To find the biaxial strain in the (0001) plane that gives LiCd5O3F5 (R3m) a volume per atom of 14.767 Å³ (within 0.010 Å³), we ran a series of PBEsol calculations in Quantum ESPRESSO. For this question, the choice is limited to -1, -0.5, 0, +0.5 and +1 %, since those are the only settings at which runs are possible.

We start at −0.5 %. This gives 14.832 Å³.

At this point the result is too high. It is known that stretching a crystal usually gives it more volume. Following that, the next run uses −1 %, and the value there is 14.765 Å³.

This falls inside the tolerance, so no further runs are needed. In total the search took two runs.

For reference, interpolating between the runs puts exactly 14.767 Å³ at about −0.985 %.